# Determination of the pressure that gives Si5Ge3 (Cm) a specified lattice parameter b

This memo describes a search for the pressure at which Si5Ge3 (Cm) has a lattice parameter b of 3.862 Å, with a tolerance of 0.005 Å. The calculations use Tersoff in LAMMPS. Calculations are available only at the following settings: 0, 2, 4, 6 and 8 GPa.

A first calculation at 8 GPa yields 3.807 Å. With the result too low, the next setting is chosen on the side indicated by physics: pressure usually shortens the lattice parameters. The run at 6 GPa returns 3.828 Å. A straight line through the last two runs reaches the target at about 2.8 GPa. The nearest available setting is 2 GPa, which gives 3.876 Å. The linear estimate based on the last two runs is approximately 3.2 GPa. The closest setting that can be used is 4 GPa, and it yields 3.851 Å. No setting is found. The target of 3.862 Å falls between the results of 2 GPa and 4 GPa, which are adjacent settings, and neither is within the tolerance. The result for 4 GPa, 3.851 Å, is the closer of the two. Linear interpolation gives about 3.1 GPa as the setting that would meet the target.